Target for SnO2 (P4_2/mnm): mean nearest-neighbour distance of 2.045 Å, tolerance 0.001 Å. The setting varied is thickness of a film with (100) faces. Calculations use PBEsol in VASP. We can compute at 4.8, 7.2, 9.5 and 11.9 Å, and at no setting in between.

The starting run, at 4.8 Å, yields 2.017 Å. Starting at an end of the range gave a value that was too low. That leaves settings on one side only. The next run uses 7.2 Å and gives 2.031 Å. Moving further in the same direction, to 9.5 Å: 2.039 Å. Continuing past the last setting, 11.9 Å gives 2.045 Å. That meets the target of 2.045 Å within tolerance. Search closed after four runs.